**Hunting through crystals with the zinc-blende structure that contain nitrogen for a target lattice parameter a**

Using PET-MAD-S 1.6 in UPET, I searched 12 crystals with the zinc-blende structure that contain nitrogen for a lattice parameter a of 4.5236 Å, within 0.0300 Å, one calculation at a time. For every candidate, the mean atomic mass is already known:

```
candidate,mean atomic mass (u)
TaN,97.48
TcN,55.50
InN,64.41
BN,12.41
GaN,41.87
YN,51.46
AlN,20.49
NbN,53.46
FeN,34.93
ScN,29.48
RuN,57.54
HfN,96.25
```

In earlier results for crystals with the zinc-blende structure that contain nitrogen, a higher mean atomic mass is mostly paired with a larger lattice parameter a. I used that pattern to decide which candidate to try.

I began with HfN and got 4.8953 Å. That is too high, so next comes a crystal with a lower mean atomic mass: InN, with 64.41 u. It gives 4.9959 Å. That step with InN took me further from the target, which shows that the mean atomic mass is not everything. The search goes on. Since the value is too high, I chose FeN, with a mean atomic mass of 34.93 u, which is lower. The result is 4.1893 Å. Drawing a straight line through the last two results, I expect the target near a mean atomic mass of 47.15 u. The closest candidate left is YN, at 51.46 u, which gives 5.2646 Å. A straight line through the last two results puts the target at a mean atomic mass of about 40.07 u. Of the remaining candidates, GaN comes nearest (41.87 u), and it gives 4.4978 Å. This crystal fits the target of 4.5236 Å, and I stopped there after five runs.